# Volume per atom of SnSiO4 (Pmmm) as a function of pressure

Goal: find the pressure at which the volume per atom of SnSiO4 (Pmmm) reaches 9.69 Å³, within 0.03 Å³. Calculations with r2SCAN in VASP 6.6.1 are used to answer this. Runs can be done at 0, 5, 10 and 20 GPa only.

The search starts at 5 GPa, which gives 9.88 Å³. Because pressure lowers the volume per atom, a value that is too high means stepping toward 20 GPa. Result: 9.40 Å³. A straight line through the last two runs reaches the target near 10.9 GPa. The nearest available setting is 10 GPa, which gives 9.71 Å³. Close enough to 9.69 Å³. Done after three runs.